Question: at which strain along [111] under uniaxial stress does the mean nearest-neighbour distance of BaSrTi2O6 (Fm-3m) reach 2.160 Å, within 0.001 Å? Calculations with PET-OMat-S in UPET 0.3.1 are used to answer it. Runs are available only at -4.5, -3, -1.5 and 0 %.

A first calculation at −1.5 % returns 2.151 Å. So far the value is too low, and stretching a crystal usually moves its atoms apart. On that basis 0 % is next. Outcome: 2.160 Å. That is within tolerance of the target, so the search stops here.